**Selecting from crystals that contain tin by band gap**

This search looks for a crystal with a band gap of 1.64 eV, within 0.07 eV, among 11 crystals that contain tin. The band gap is calculated with PBE in CP2K, one candidate at a time. The search uses the known mean atomic mass of each candidate, given below.

| candidate | mean atomic mass (u) |
|---|---|
| NaLaSn2O6 (Amm2) | 49.5 |
| GeSnSb4Se8 (Cm) | 93.6 |
| SiGeSnN4 (P2_1/m) | 39.4 |
| ZrTa3Nb2Sn2 (Pmm2) | 132.2 |
| SrSnO3 (Imma) | 50.9 |
| Si4Ge5Sn2C (P3m1) | 60.4 |
| SnPbTeSe (P4/mmm) | 133.1 |
| Ca2HfSnO6 (P4mm) | 47.3 |
| ZrSn2N4 (Pm) | 55.0 |
| ScTaSn2O6 (Pmm2) | 55.9 |
| Zn2Cd2GeSn3O12 (R3) | 48.8 |

The choice of candidates is guided by earlier results for crystals that contain tin. In these, the band gap is mostly smaller when the mean atomic mass is higher.

1. Zn2Cd2GeSn3O12 is calculated first. It gives 0.95 eV.
2. The value falls short of the target. A crystal with a lower mean atomic mass is chosen next: SiGeSnN4, at 39.4 u. It gives 1.61 eV.

Its result matches the target of 1.64 eV within the tolerance. This crystal is the one sought.